The task: find the strain along [001] under uniaxial stress at which YAl2GaN4 (P-42m) has a transverse strain of -0.40 %, to within 0.04 %. We compute with PET-OMAD-S in UPET. The set of possible settings consists of -1, -0.5, +0.5 and +1 % and nothing in between.

We begin with -0.5 %. The result is 0.22 %. We know that a crystal that is stretched in one direction usually shrinks across it. With the current value too high, this points to +1 %, which yields -0.38 %. This matches the target -0.40 % within the tolerance, so no further run is needed. The search uses two runs.